Question: which strain along [100] under uniaxial stress brings the volume per atom of Y3Sc2InN6 (P2/m) to 13.59 Å³, within 0.01 Å³? Method: PBE in CP2K 2026.2. The settings that can be computed are -1.5, -0.75, 0, +0.75 and +1.5 %.

The first calculation is done at 0 %. It gives 13.47 Å³.

The value so far is too low. It is known that stretching a crystal usually gives it more volume. The next setting is therefore +0.75 %. It gives 13.53 Å³.

By a straight line through the last two results, the target lies at about +1.50 %. +1.5 % is the nearest setting that can be used. It gives 13.59 Å³.

This lies close enough to the target of 13.59 Å³. The search stops after three runs.